The goal is a transverse speed of sound of 3.7 km/s, within 0.1 km/s. The candidates are 10 crystals of space group P-6m2 that contain nitrogen. We calculate them one after the other with MACE-MPA-0, using MACE. We already know the mean atomic mass of all candidates. The table gives it.

```
candidate  mean atomic mass (u)
Nb3CN2                       53
HfTi5N6                      42
ZrHf7N8                      91
ZrVN2                        43
HfNb5N6                      61
Ti4CrAlN2                    37
TaCrMo2N4                    60
NbCrMo2N4                    49
Y5GaN6                       50
TiNb2N3                      46
```

Among crystals of space group P-6m2 that contain nitrogen, the transverse speed of sound is mostly lower where the mean atomic mass is higher. This is known from earlier results. We choose candidates with it in mind.

First we calculate TiNb2N3. Its transverse speed of sound is 4.5 km/s. The result is too high. Next comes a crystal with a higher mean atomic mass. We take HfNb5N6 (61 u) and get 4.4 km/s. Too high. We move to a higher mean atomic mass and choose ZrHf7N8, whose mean atomic mass is 91 u. The result is 3.4 km/s. The search ends here without a match. From the results so far and the search rule, the wanted crystal should have a mean atomic mass between 61 u and 91 u. No untried candidate lies in that range. The closest result was for ZrHf7N8, with 3.4 km/s.